**Search over share of Te replaced by S for a target lattice parameter b in Zn2TeSe (P2)**

At which share of Te replaced by S does the lattice parameter b of Zn2TeSe (P2) come to 4.1147 Å, within 0.0100 Å? Calculations with PBEsol in VASP 6.6.1 give the answer. Results can be looked up for the settings 0, 33.3, 66.7 and 100 %, but not for any intermediate setting.

A first calculation at 100 % yields 3.8438 Å. With the first run at the edge of the range and its value too low, there is just one direction left. We continue with 33.3 % and obtain 4.0096 Å. The value moved toward the target, though not far enough. A run further on, at 0 %, gives 4.1100 Å. The result lies within the tolerance, and no further runs are needed.

The following table gathers the runs discussed above and keeps the order in which they were made.

| share replaced (%) | b (Å) |
|---|---|
| 100 | 3.8438 |
| 33.3 | 4.0096 |
| 0 | 4.1100 |